**Density of Y2ZnPt (P4/mmm) as a function of biaxial strain in the (001) plane**

The density of Y2ZnPt (P4/mmm) was to be brought to 8.044 g/cm³, within 0.007 g/cm³, by choice of the biaxial strain in the (001) plane. The runs used BLYP in SIESTA 5.4.2. Runs were possible only at the following settings: -0.5, 0, +0.5 and +1 %.

The search began at 0 %, which gave 8.030 g/cm³.
The next setting, −0.5 %, was chosen on the side indicated by the fact that stretching a crystal usually lowers its density, as the value so far was too low. It gave 8.066 g/cm³.
Results for −0.5 % and 0 %, neighbouring settings, fell on either side of 8.044 g/cm³, both outside the tolerance, so no setting was found. The result for 0 %, 8.030 g/cm³, was the closest. On a straight line between the two results the target would be reached at about −0.19 %.